**Adjusting biaxial strain in the (001) plane to set the effective hole mass of LaScO3 (Pnma)**

For LaScO3 (Pnma), the biaxial strain in the (001) plane giving an effective hole mass of 1.543 mₑ, within 0.010 mₑ, was sought. The runs used PBEsol in VASP 6.6.1. Runs were available for -2, -1, +1 and +2 %, and only for these.

Starting at -2 %, the calculation returned 0.967 mₑ. Next came +1 %, which gave 1.516 mₑ. It was chosen because the first run, made at an extreme setting, had given a value that was too low, leaving settings on one side only. Since the last step had not gone far enough, the search continued to +2 %. The result was 1.549 mₑ. This lay close enough to 1.543 mₑ, and the search was ended after three runs. An interpolation between the runs placed exactly 1.543 mₑ near +1.82 %.